For Sb2Se3 (Pnma) I wanted the strain along [001] under uniaxial stress at which the mean nearest-neighbour distance reaches 2.7017 Å, within 0.0007 Å. I searched for it with PBE+D3(BJ) calculations in VASP. Runs can be done at -4.5, -3, -1.5 and 0 % and at no other setting.

I started at 0 %, which gave 2.6916 Å. Starting from the extreme setting gave a result below the target, so there was only one direction left to go. I moved to -1.5 %, and the result was 2.6966 Å.

A linear estimate from the last two runs points to about -3.0 %. I used -3 %, the closest available setting, and it gave 2.7013 Å. Since this lies within the tolerance, no further runs were needed. The search took three runs in total.